**Searching crystals of space group R3m for a target effective hole mass**

The aim is to find a crystal among 12 crystals of space group R3m whose effective hole mass is 0.290 mₑ, accurate to 0.020 mₑ. Candidates are run one at a time with revTPSS in VASP. We already have the minimum direct gaps of all the candidates from earlier work:

| candidate | minimum direct gap (eV) |
|---|---|
| Mg4TeSe3 | 1.8 |
| SrCaTeS | 2.3 |
| CdPbSeS | 1.0 |
| BaSrZr2O6 | 3.3 |
| SiC | 3.1 |
| CdPb4Te4Se | 0.8 |
| Al5As4P | 2.3 |
| HgPb4Te4Se | 0.8 |
| InAlN2 | 0.3 |
| GaAlSb2 | 0.6 |
| ZrSnPb2O6 | 2.9 |
| Al2AsP | 2.2 |

Among crystals of space group R3m, a larger minimum direct gap has mostly gone with a larger effective hole mass in earlier results. We use this to choose the next candidate.

Starting with SrCaTeS, the result is 0.422 mₑ.

The result is too high. Choosing a smaller minimum direct gap, we take Al2AsP, whose minimum direct gap is 2.2 eV, and get 0.299 mₑ.

This is the crystal in question, found after two runs.